At which strain along [11-20] under uniaxial stress does the volume per atom of NiSnAs2 (R3m) reach 23.73 Å³, within 0.01 Å³? We answer this with PBE calculations in CP2K 2026.2. Runs are restricted to -2, -1, 0, +1 and +2 %, and no other settings can be requested.

The first run, at 0 %, gives 23.85 Å³. Stretching a crystal usually gives it more volume. With the value so far too high, the search continues at -1 %, which yields 23.79 Å³. A straight line through the two latest runs hits the target near -2.0 %, so the next run is at -2 %. It gives 23.73 Å³. This meets the target of 23.73 Å³ within tolerance, and the search ends after three runs in total.

For reference, the runs described above are listed here in order of execution.

| strain (%) | volume per atom (Å³) |
|---|---|
| 0 | 23.85 |
| -1 | 23.79 |
| -2 | 23.73 |